To identify a crystal with a mean nearest-neighbour distance of 1.782 Å (tolerance 0.030 Å) among 12 crystals that contain vanadium, candidates were calculated sequentially with PBE in VASP 6.6.1. The mean atomic mass of each candidate is already known and is listed below.

```
candidate  structure  mean atomic mass (u)
V3In3N8          P-6                  43.5
TaNbV2O10       Amm2                  38.3
Ti2NbVSi4       Pmm2                  44.0
Ti4VC5          R-3m                  30.2
TaVC2           Pmm2                  64.0
VWC2           P-6m2                  64.7
TiVO4         P2_1/m                  27.1
VCrS4           Cmmm                  38.5
VMoC2           Pmma                  42.7
V3Rh           Pm-3n                  63.9
Na2VFeO4        C2/m                  27.1
TaVSe5          C2/m                  89.5
```

Among crystals that contain vanadium, a higher mean atomic mass has mostly been found together with a larger mean nearest-neighbour distance in earlier results. This trend is used to select candidates. VWC2 is calculated first and gives 2.053 Å. Too high. Moving to a lower mean atomic mass, the next run is Ti2NbVSi4 (mean atomic mass 44.0 u), with a result of 2.569 Å. With Ti2NbVSi4 the deviation increased, against the expected trend. The mean atomic mass alone does not account for the result, so further runs follow. Since the value is above the target, TiVO4 is chosen next for its lower mean atomic mass of 27.1 u. It yields 1.798 Å. This is the required crystal. The search is complete after three runs.